**Finding the strain along [0001] under uniaxial stress that gives B5As2P3 (R3m) the wanted volume per atom**

Using Quantum ESPRESSO with PBEsol, I looked for the strain along [0001] under uniaxial stress at which the volume per atom of B5As2P3 (R3m) came to 12.467 Å³, allowing a deviation of 0.030 Å³. The set of settings open to calculation was -3, -1.5, 0, +1.5 and +3 %, and nothing else.

I started at 0 %, which gave 12.377 Å³. Since stretching a crystal usually gives it more volume and the current value was too low, the next run went to +1.5 %. That run gave 12.526 Å³. Neither 0 % nor +1.5 % gave a result within the tolerance, although these two neighbouring settings straddled 12.467 Å³. Interpolating linearly between them gave about +0.9 %. Of the two, +1.5 % came closest with 12.526 Å³.